Setting the strain normal to the plane of VMo3C2 (Pc) by adjustment of the biaxial strain in the (001) plane

The question is at which biaxial strain in the (001) plane the strain normal to the plane of VMo3C2 (Pc) reaches 1.4 %, to within 0.2 %. Calculations with UPET at the PET-OMAD-S level are used to answer it. Calculations are, however, available only at -2, -1, +1 and +2 %, so the answer must be drawn from these settings alone.

We begin at +2 %, which gives -1.6 %. Because a crystal that is stretched in a plane usually gets thinner across it, a value that is too low indicates which side of the range to explore. The next run, at -1 %, yields 0.8 %.

A straight line through the last two runs reaches the target at about -1.7 %. The nearest available setting is -2 %, which gives 1.7 %. Between the neighbouring settings -2 % and -1 % the result passes through the target of 1.4 %, but neither setting brings it within the tolerance. The nearest result is that of -2 %, namely 1.7 %. Interpolating linearly, the target would be reached at approximately -1.7 %.